**Selecting from crystals of space group Pm that contain oxygen by band gap**

The question is which of 8 crystals of space group Pm that contain oxygen reaches a band gap of 0.847 eV, with a tolerance of 0.050 eV. PBE calculations in CP2K 2026.2 test one candidate at a time. The crystal structures were relaxed beforehand with LDA.

Known for all candidates is the mean atomic mass, listed here:

| candidate | mean atomic mass (u) |
|---|---|
| TaSbO5 | 54.67 |
| BaSrTe2O6 | 57.61 |
| HfSnO4 | 60.20 |
| Ta2VPO10 | 43.13 |
| Zn2AlGa2InO8 | 38.57 |
| Ta2NbVO10 | 47.55 |
| TaNbO5 | 50.55 |
| TaVO5 | 44.56 |

For crystals of space group Pm that contain oxygen, earlier results show that the band gap is mostly larger when the mean atomic mass is higher, so the next candidate is chosen with that in mind.

The first calculation, for TaSbO5, gives 1.476 eV.

The result is too high. Next is Ta2NbVO10, whose mean atomic mass is lower at 47.55 u, and it gives 0.884 eV.

Its result matches the target of 0.847 eV within the tolerance, and the search stops after two runs.